# LiLaTi2O6 (I-42m): the pressure that gives a chosen effective hole mass

For LiLaTi2O6 (I-42m), the pressure is sought at which the effective hole mass equals 2.738 mₑ to within 0.020 mₑ. The runs use mBJ in VASP 6.6.1. The geometries come from an earlier relaxation with r2SCAN. Calculations can be done at 0, 3, 6 and 9 GPa and at no other setting.

A first calculation at 0 GPa yields 2.650 mₑ. A value that is too low at the outermost setting leaves a single direction open. The search therefore continues with 3 GPa and obtains 2.751 mₑ. This agrees with 2.738 mₑ to within the tolerance, and the search is complete. To reach exactly 2.738 mₑ, the setting would need to be about 2.61 GPa, as interpolation between runs shows.